Searching crystals of space group C2/m for a target longitudinal speed of sound

This search covers 13 crystals of space group C2/m. The goal is a longitudinal speed of sound of 4.97 km/s, within 0.10 km/s. Each candidate is calculated in turn with PET-OMAD-S in UPET. The table below lists the mean nearest-neighbour distance of each candidate. These values come from earlier calculations.

| candidate | mean nearest-neighbour distance (Å) |
|---|---|
| Ta2WMo2 | 2.7318 |
| Ta5NbC6 | 2.2099 |
| AlNi | 2.4405 |
| K4Ag2AsP | 2.9026 |
| SiGe2 | 2.3825 |
| Ti3CN2 | 2.1029 |
| Hf2Ta3 | 2.8374 |
| GaInS3 | 2.3362 |
| Mg5Te3Se2 | 2.7692 |
| TaP2 | 2.4462 |
| Na3ScIn2S6 | 2.6663 |
| Hf3Ti4N7 | 2.1380 |
| HfTa4C5 | 2.2172 |

Earlier results for crystals of space group C2/m show a trend. Those with a larger mean nearest-neighbour distance mostly have a lower longitudinal speed of sound. This trend guides the choice of candidates. The first candidate is AlNi. Its longitudinal speed of sound comes out as 6.44 km/s. This lies above the target. Next is Na3ScIn2S6, whose mean nearest-neighbour distance is larger, at 2.6663 Å. Its result is 4.98 km/s. The search is complete after two runs. This crystal meets the target.